# Biaxial strain in the (110) plane as a means of setting the volume per atom of MgO2 (Pa-3)

The question taken up next concerns MgO2 (Pa-3): which biaxial strain in the (110) plane gives it a volume per atom of 9.049 Å³, to within 0.010 Å³? It is settled by calculations with LDA in VASP 6.6.1. Calculations are available at -0.5, 0, +0.5 and +1 % and at no other settings.

We begin at 0 %, where the calculation yields 9.083 Å³.

The value so far is too high. Since stretching a crystal usually gives it more volume, the next setting is -0.5 %, which gives 9.024 Å³.

No available setting meets the target of 9.049 Å³ within the tolerance. It lies between the results for -0.5 % and 0 %, which are neighbours, and the nearer one is -0.5 %, giving 9.024 Å³. Joining the two results by a straight line gives about -0.29 %.